Among 13 crystals of the NiAs type, we seek a maximum zone-centre phonon frequency without LO shift of 235.34 cm⁻¹, within 20.00 cm⁻¹. Each trial is one PET-MAD-S 1.6 calculation in UPET.

Start from volume per atom, known for each candidate from earlier calculations.

```
candidate  volume per atom (Å³)
NbSe                     17.608
NiSb                     17.084
PdSe                     18.538
MoN                      10.034
SnPb                     32.503
AuSn                     22.957
PdTe                     21.899
NbS                      15.665
NiSn                     16.959
PtGe                     17.186
RhSn                     19.007
NbTe                     21.570
NbN                      10.717
```

For crystals of the NiAs type, earlier results show that those with a larger volume per atom mostly have a lower maximum zone-centre phonon frequency without LO shift, so the choice follows volume per atom.

The search begins with MoN, giving 634.64 cm⁻¹. Too high, so the next pick has a larger volume per atom: AuSn, 22.957 Å³, giving 160.17 cm⁻¹. The last two results, on a straight line, meet the target at a volume per atom of about 20.910 Å³. Nearest among those left: NbTe, 21.570 Å³, giving 203.22 cm⁻¹. The result is below the target, so we move to a smaller volume per atom and take RhSn, at 19.007 Å³. Result: 203.85 cm⁻¹. Too low, so the next pick has a smaller volume per atom: NbSe, 17.608 Å³, giving 240.57 cm⁻¹. This is the crystal sought, found after five runs.